Which of 15 films with (010) faces has a minimum direct gap of 1.26 eV, within 0.10 eV? The minimum direct gap is calculated with PBE in GPAW, one candidate at a time. Earlier calculations give the mean nearest-neighbour distance for each candidate, as listed below.

```
candidate         crystal structure    film  mean nearest-neighbour distance (Å)
ZrHf3O8(010)                   Cmmm   6.9 Å                                 2.00
YF3(010)                       Pnma   6.9 Å                                 2.22
Al3SbAs2(010)                  Imm2  18.8 Å                                 2.51
Ga3Sb2As(010)                  Imm2  19.3 Å                                 2.56
Al2In2BP5(010)                   Cm   7.7 Å                                 2.24
SiGeO4(010)                P2_12_12   7.0 Å                                 1.73
Al4SbAsP2(010)                   Cm  10.1 Å                                 2.41
ZnSiN2(010)                  Pna2_1  12.6 Å                                 1.80
Al2GaIn2As5(010)                 Cm   6.3 Å                                 2.51
BaGa2As2(010)                P2_1/c  15.2 Å                                 2.65
YAl3N4(010)                      Cm   8.2 Å                                 1.90
SnPbTeS(010)                     Cm   4.4 Å                                 2.74
Si3Ge5C2(010)                    Cm   7.3 Å                                 2.12
TiO2(010)                      Pnma   7.5 Å                                 1.83
Cd3Te2Se(010)                  Imm2  20.6 Å                                 2.73
```

For films with (010) faces, earlier results indicate that the minimum direct gap is mostly smaller where the mean nearest-neighbour distance is larger, which informs the choice of candidate.

1. First, BaGa2As2(010) is calculated, giving 0.71 eV.
2. Since the result is too low, Al3SbAs2(010) is chosen for its smaller mean nearest-neighbour distance (2.51 Å). It gives 1.14 eV.
3. Too low. Next comes Al4SbAsP2(010), whose mean nearest-neighbour distance is smaller at 2.41 Å, and it gives 0.91 eV.
4. Contrary to the rule of thumb, the value for Al4SbAsP2(010) is further from the target, so more than mean nearest-neighbour distance matters. The search proceeds. Al2In2BP5(010) follows, as its mean nearest-neighbour distance of 2.24 Å is smaller and the last result was too low. The result is 1.31 eV.

That value lies within the tolerance, and the search among crystals ends here after four runs.